At what pressure does the basal-plane lattice thermal conductivity at 300 K of AlGaB2N4 (R3m) reach 66 W/(m K), within 2 W/(m K)? Calculations with PET-OMAD-S in UPET 0.3.1 answer this. The choice of setting is limited to 0, 3, 6 and 9 GPa.

At 0 GPa, the first result is 44 W/(m K). The search began at the end of the range. That first value was too low. So the remaining settings all lie on one side. Next comes 3 GPa, which gives 55 W/(m K). The next setting comes from a straight line through the last two runs, which gives about 6.0 GPa. The nearest available choice is 6 GPa. The run there gives 66 W/(m K). That is within the allowed distance from 66 W/(m K). The search is complete.